Tuning the in-plane stress of GaInP2 (R3m) by biaxial strain in the (0001) plane

For GaInP2 (R3m), the biaxial strain in the (0001) plane is sought at which the in-plane stress equals −1.22 GPa to within 0.30 GPa. The runs use GFN1-xTB in tblite. Calculations can be done at -2, -1, +1 and +2 % and at no other setting.

At −2 %, the first run gives −2.90 GPa. It is known that more stretching needs more tensile stress. With the current value too low, the search continues at +1 %, which yields 1.33 GPa. A straight line through the two latest results crosses the target near −0.8 %. The closest available setting is −1 %, and it yields −1.40 GPa. The run at −1 % gives −1.40 GPa, which meets the target. The search took three runs.